# Candidates for a target longitudinal speed of sound among crystals of space group I4mm

This memo records a search among 12 crystals of space group I4mm for a longitudinal speed of sound of 4.8 km/s within 0.1 km/s, calculating one candidate at a time with MACE-MPA-0 in MACE. For each candidate, mean nearest-neighbour distance is already available from earlier calculations:

| candidate | mean nearest-neighbour distance (Å) |
|---|---|
| ZrNbVN3 | 2.1056 |
| YBiTeO2 | 2.5201 |
| TiAlRu | 2.6133 |
| TaNbMoC3 | 2.1764 |
| La3PrCl4O4 | 2.6330 |
| BaSrIrO4 | 2.1901 |
| HfNbVN3 | 2.1088 |
| BaPdSiGe2 | 2.7231 |
| ZrHfNbN3 | 2.2272 |
| TiAlCu | 2.6057 |
| FeCoPt | 2.5581 |
| ZrHf3CN3 | 2.2655 |

Within crystals of space group I4mm, earlier results link a larger mean nearest-neighbour distance to a lower longitudinal speed of sound in most cases. The selection relies on this.

1. The first candidate is ZrHf3CN3, with a longitudinal speed of sound of 6.6 km/s.
2. To bring the value down, a crystal with a larger mean nearest-neighbour distance is taken: FeCoPt, at 2.5581 Å. Its result is 4.8 km/s.

This crystal satisfies the requirement, so no further candidates are checked. Total: two runs.